I sought the pressure at which the lattice parameter a of InTe (I4/mcm) reaches 8.117 Å within 0.030 Å, using PBE calculations in GPAW 26.7.0. Calculations can be carried out only at the following settings: 0, 2, 4 and 6 GPa.

My first run used 0 GPa and gave a value of 8.596 Å. Given that pressure usually shortens the lattice parameters, and that the value so far was too high, the appropriate next setting was 2 GPa. At this setting I found 8.308 Å. A straight line through the last two runs reaches the target at about 3.3 GPa. The nearest available setting is 4 GPa, which gave 8.116 Å. This lies within the tolerance around the target of 8.117 Å, so I ended the search after three runs.